Searching over biaxial strain in the (110) plane for a target density in Rb2HgO2 (I4/mmm)

I looked for the biaxial strain in the (110) plane at which Rb2HgO2 (I4/mmm) has a density of 5.64 g/cm³, allowing 0.01 g/cm³ either way, and used PBEsol in VASP for every run. Runs can be done at -3, -2, -1 and 0 % and at no other setting.

The first run, at 0 %, gave 5.56 g/cm³. At this point the result was too low. It is known that stretching a crystal usually lowers its density, and that told me which side to search on. The next setting was −2 %, with a result of 5.72 g/cm³.

The last two runs put the target at about −1.0 % on a straight line. At −1 %, the nearest available setting, I got 5.64 g/cm³. Since this lies within the tolerance, no further runs were needed. The search took three runs in total.